At which strain along [100] under uniaxial stress does the volume per atom of W8SiCN6 (Fmm2) reach 10.644 Å³, within 0.005 Å³? PBEsol calculations in VASP 6.6.1 answer this. Only the settings -3, -2, -1 and 0 % can be computed.

Starting at 0 %, the value is 10.752 Å³. So far the result is too high. Because stretching a crystal usually gives it more volume, the search moves to -1 %. The result there is 10.714 Å³. By a linear estimate the target lies at about -2.8 %. The run at -3 %, the nearest setting, gives 10.646 Å³. This is within the tolerance, so the search ends.